At which biaxial strain in the (0001) plane does GeBi3SbTe7 (P3m1) reach a band gap of 0.425 eV, within 0.006 eV? We answer that by running LDA calculations in CP2K 2026.2. For the structures, we started from ones relaxed with rVV10. The runs are limited to -2.25, -1.5, -0.75 and 0 %, with nothing in between.

The first run, at 0 %, gives 0.305 eV. Too low on the first try, and that was at the end of the range, so there is nothing further in that direction. We go to −1.5 %, which comes out at 0.383 eV.

If you draw a straight line through the last two points, it reaches the target near −2.31 %. So we go to −2.25 %, the closest available, and get 0.426 eV. So we're within the tolerance, and that ends the search.

Here is the whole sequence of runs, first to last.

```
strain (%)  band gap (eV)
0                   0.305
−1.5                0.383
−2.25               0.426
```